### Target lattice parameter c of Li2CuCl3 (P-3m1): scan over pressure

At which pressure does the lattice parameter c of Li2CuCl3 (P-3m1) come to 8.34 Å, within 0.02 Å? Runs with PET-OMAD-S+D3(BJ) in UPET were made to find out. No runs were possible between or beyond the listed settings, which were 0, 3, 6 and 9 GPa.

The run at 0 GPa came first and gave 8.50 Å.

The value so far was too high. Since pressure usually shortens the lattice parameters, the next run used 3 GPa, which gave 8.35 Å.

The result fell within the tolerance, and no further runs were needed.